The task is to find, among 11 crystals of space group Pnma, the one with a formation energy of −0.90 eV/atom within 0.09 eV/atom. Calculations with PBE+U in VASP 6.6.1 treat the candidates one by one. The following table lists the mean atomic mass of each candidate, which is already known.

| candidate | mean atomic mass (u) |
|---|---|
| FeNiSiO4 | 29.5 |
| KMnSO4 | 27.2 |
| CaVFeO4 | 30.1 |
| EuNiSb | 110.8 |
| GdPdSn | 127.5 |
| Ba2CrO4 | 55.8 |
| LiEuBi | 122.6 |
| GdTlO2 | 98.4 |
| EuGaBi4 | 176.3 |
| EuAl2Ge | 69.6 |
| YVO3 | 37.6 |

For crystals of space group Pnma, earlier results link a higher mean atomic mass to a higher formation energy in most cases. The choice of the next candidate follows this trend.

The first result, for EuGaBi4, is −0.25 eV/atom.

The value is too high, so GdPdSn, with a lower mean atomic mass of 127.5 u, comes next and gives −0.89 eV/atom.

This matches the target of −0.90 eV/atom, and the search ends after two runs.